Matching a wanted band gap among crystals that contain selenium

Our task is to find, among 11 crystals that contain selenium, a crystal whose band gap is 1.0 eV, within 0.1 eV. Each candidate is calculated in turn with G0W0@PBE, using VASP. Before these calculations, the structures were relaxed with a different method, PBEsol. For every candidate the mean atomic mass is known beforehand, and we list it below.

| candidate | structure | mean atomic mass (u) |
|---|---|---|
| AlGaSe3 | Cc | 67 |
| Na2Li2TeSe | R3m | 44 |
| TlBiTeSe | R3m | 155 |
| Be4Se3S | P-43m | 38 |
| MgSe | zinc blende | 52 |
| RuTeSe | Pmn2_1 | 103 |
| LiCoSeO | R3m | 40 |
| RbLiSe | P4/nmm | 57 |
| ZnCdSe2 | P-4m2 | 84 |
| NaGaSe2 | I4/mcm | 63 |
| Sr2TeSe | P4/mmm | 95 |

We let earlier results for crystals that contain selenium guide the choice. In those, a higher mean atomic mass mostly came with a smaller band gap.

Our first candidate, Be4Se3S, has a band gap of 3.7 eV.

Too high, then, and so the next candidate should have a higher mean atomic mass. We take RuTeSe (103 u) and find 0.9 eV.

This value is within the tolerance, so this crystal is the one we wanted.